**Locating the strain along [100] under uniaxial stress that yields a desired mean nearest-neighbour distance for HfTiB2 (Pmc2_1)**

For HfTiB2 (Pmc2_1), we vary the strain along [100] under uniaxial stress until the mean nearest-neighbour distance matches 2.128 Å to within 0.002 Å, calculated with PBEsol in CP2K 2026.2. Runs can be carried out only at -2, -1, 0, +1 and +2 %, with no intermediate settings.

The search begins at +2 %, with a result of 2.138 Å. The value obtained so far is too high. It is known that stretching a crystal usually moves its atoms apart, so the search moves to 0 % and obtains 2.119 Å. From a straight line through the last two runs, the target lies near +0.9 %. Running at the nearest setting, +1 %, yields 2.128 Å. No further adjustment is required, as this result meets the tolerance.

All runs described above are listed below in the order performed.

```
strain (%),mean nearest-neighbour distance (Å)
2,2.138
0,2.119
1,2.128
```